This search goes through 11 crystals of space group R3 that contain oxygen to find one whose minimum direct gap is 4.18 eV, within 0.10 eV. Candidates are run one at a time with SCAN in GPAW. All structures were first relaxed with PBE and then used as they were. We already have the mean atomic mass for all candidates, as listed here.

| candidate | mean atomic mass (u) |
|---|---|
| ScAl2BiO6 | 40.4 |
| Sc2GaInO6 | 37.0 |
| Sc2AlGaO6 | 28.3 |
| ScIn3O6 | 48.5 |
| NaLiTaNbO6 | 40.0 |
| YScAlInO6 | 37.2 |
| AlGaIn2O6 | 42.2 |
| ScAl2GaO6 | 26.5 |
| YAl3O6 | 26.6 |
| Mg2GeSnO6 | 33.6 |
| Al3InO6 | 29.2 |

To choose the next candidate, the workflow relies on earlier results for crystals of space group R3 that contain oxygen: in these, a higher mean atomic mass mostly comes with a smaller minimum direct gap.

We start with NaLiTaNbO6, which gives 3.75 eV.

That is too low, so the next candidate has a lower mean atomic mass: Sc2GaInO6, with 37.0 u. It gives 3.59 eV.

Against the rule of thumb, Sc2GaInO6 takes us further from the target. Clearly other factors matter besides the mean atomic mass, so the search continues. Since the value is too low, we pick Mg2GeSnO6, whose mean atomic mass is lower at 33.6 u. The calculation gives 2.96 eV.

The result for Mg2GeSnO6 does not follow the rule of thumb and moves away from the target. We keep in mind that the mean atomic mass is not the only factor and go on. Since the value is too low, we pick ScAl2GaO6, whose mean atomic mass is lower at 26.5 u. The calculation gives 4.81 eV.

From a straight line through the last two points, the target should lie near a mean atomic mass of 28.9 u. Among the remaining candidates, Al3InO6 (29.2 u) is closest, and it yields 4.21 eV.

Its result is within the tolerance, so the search stops here with this crystal as the answer.